Finding a crystal with a given band gap among films that contain lanthanum

The task is to find which of 10 films that contain lanthanum has a band gap of 1.83 eV, within 0.10 eV. For this, the band gap of one candidate after another is calculated with PBEsol, using Quantum ESPRESSO.

For each candidate, the mean nearest-neighbour distance has been calculated before. The values are as follows.

| candidate | crystal structure | film | mean nearest-neighbour distance (Å) |
|---|---|---|---|
| LaIn3(111) | Cu3Au type | 5.4 Å | 3.038 |
| LaTe(001) | rock salt | 6.4 Å | 3.187 |
| LaGaO3(100) | Pnma | 8.3 Å | 2.024 |
| La2AlGaO6(100) | I4/m | 10.8 Å | 1.984 |
| LaSeF(11-20) | P6_3/mmc | 4.2 Å | 2.523 |
| LaNi2Ge2(100) | I4/mmm | 6.2 Å | 2.455 |
| BaLa2HfO6(001) | P2_1/c | 4.4 Å | 2.160 |
| LaSe(110) | rock salt | 10.6 Å | 2.953 |
| LaIr2Si2(100) | P4/nmm | 4.2 Å | 2.473 |
| NaLaTe2(10-10) | R-3m | 5.3 Å | 3.030 |

Among films that contain lanthanum, a larger mean nearest-neighbour distance has mostly been found together with a smaller band gap in earlier results. The search is guided by this rule.

The calculation is first made for LaTe(001), giving 0.00 eV. A smaller mean nearest-neighbour distance should bring the value up, so LaIr2Si2(100) is chosen, with 2.473 Å. Its result is 0.00 eV. This result is too low, so a crystal with a smaller mean nearest-neighbour distance is chosen next: La2AlGaO6(100), whose mean nearest-neighbour distance is 1.984 Å. It gives 3.32 eV. If a straight line is drawn through the last two results, the target is expected at a mean nearest-neighbour distance of about 2.203 Å. The closest candidate left is BaLa2HfO6(001) (2.160 Å), for which 1.77 eV is obtained. Since the result is close enough to the target, 1.83 eV, this crystal is taken as the answer.